## Screening of films that contain mercury with respect to surface energy

Which of 15 films that contain mercury has a surface energy of 0.282 J/m², within 0.020 J/m², was determined by calculating the surface energy of the candidates one by one with SevenNet-0 in SevenNet. Below, the mean nearest-neighbour distance known from earlier calculations is tabulated for each of the candidates.

```
candidate         crystal structure    film  mean nearest-neighbour distance (Å)
HgCdTe2(110)                 Pmc2_1   4.0 Å                                 2.79
Zn3Hg2Se5(100)                 Imm2   8.2 Å                                 2.49
ScGaHgO4(11-20)                 R3m   8.3 Å                                 1.98
CdHgS2(100)                  Pmn2_1  12.7 Å                                 2.53
ZnHgS2(11-20)                   R3m   5.9 Å                                 2.36
YHg(110)                  CsCl type  10.4 Å                                 3.19
CdHg(11-20)                    R-3m  10.6 Å                                 3.04
ZnCd2HgO4(11-20)               P3m1   5.2 Å                                 2.05
HgSnCO(11-20)                   R3m   3.6 Å                                 2.06
MgHgTeSe(11-20)                 R3m  11.1 Å                                 2.69
Zn3CdHgS5(11-20)                R3m   3.9 Å                                 2.34
Cu2HgI4(101)                  I-42m  16.7 Å                                 2.62
Zn3HgS4(010)                     Cm   7.7 Å                                 2.33
CdHgSeS(11-20)                  R3m   8.6 Å                                 2.56
Zn4HgS5(11-20)                  R3m   5.8 Å                                 2.32
```

The choice of the next candidate was based on earlier results for films that contain mercury, according to which a larger mean nearest-neighbour distance is mostly accompanied by a lower surface energy.

The search was started with HgSnCO(11-20), giving 0.380 J/m². The result lay above the target. Accordingly, a candidate with a larger mean nearest-neighbour distance was selected, namely Zn4HgS5(11-20) (2.32 Å), which gave 0.373 J/m². The value being above the target, the next candidate was CdHgS2(100), which has a larger mean nearest-neighbour distance (2.53 Å). It gave 0.213 J/m². According to a linear estimate, the target corresponded to a mean nearest-neighbour distance of about 2.44 Å. The next candidate was Zn3Hg2Se5(100) (2.49 Å), which gave 0.212 J/m². The value for Zn3Hg2Se5(100) runs against the assumed trend and lies further from the target, which shows that more than the mean nearest-neighbour distance is involved. Further candidates were considered. As the value was too low, Zn3HgS4(010) was taken next because of its smaller mean nearest-neighbour distance of 2.33 Å. A value of 0.292 J/m² was obtained. This crystal is therefore the one that was sought, and the search was ended.